# Biaxial strain in the (0001) plane and the mean nearest-neighbour distance of MnTe (NiAs type)

The aim is to find the biaxial strain in the (0001) plane at which the mean nearest-neighbour distance of MnTe (NiAs type) reaches 2.8133 Å, within 0.0020 Å. Calculations with AM05 in SIESTA are used to answer this. Calculations are available only at -1, 0, +1 and +2 %, so the question can be answered only for these settings.

The first run, at 0 %, gives 2.7982 Å. As the result is too low and stretching a crystal usually moves its atoms apart, the search moves to +1 %. That run gives 2.8120 Å. That value is acceptable, and the search is complete.